# On the biaxial strain in the plane normal to [001] required for a chosen band gap in MgO (rock salt)

The aim is to find the biaxial strain in the plane normal to [001] at which MgO (rock salt) has a band gap of 4.50 eV, to within 0.02 eV. Each run uses PBE in the unnamed code. Results can be obtained at -3, -2.5, -2, -1.5, -1, -0.5, 0, +1, +2, +2.5 and +3 %, but not at intermediate settings.

The first run, at 0 %, gives 4.46 eV. The value is below the target, but the direction of change is not yet known. At +2 %, a second run gives 4.19 eV.

The last two runs, joined by a straight line, meet the target near -0.30 %. Of the available settings, -0.5 % is closest. It gives 4.51 eV. This meets the tolerance. The search is complete.